Target: a lattice parameter c of 9.262 Å (tolerance 0.010 Å) for GaIn2Se2S (Cm), adjusted through the share of In replaced by Al. Method: PBE+D3(BJ), SIESTA 5.4.2. The computed settings are restricted to 0, 25, 50, 75 and 100 %.

At 0 %, the first calculation yields 9.334 Å. A value that is too high at the very end of the range leaves only the settings on one side to be tried, and the search accordingly moved to 25 %, where the result was 9.285 Å. The last step went in the right direction but not far enough, so the next run was made further on, at 50 %. It gives 9.231 Å. Neither 25 % nor 50 %, which are neighbouring settings, gives a result within the tolerance of the target, although the target of 9.262 Å lies between their results. The closer of the two is 25 %, at 9.285 Å. The target would be reached at about 36 % on a straight line between them.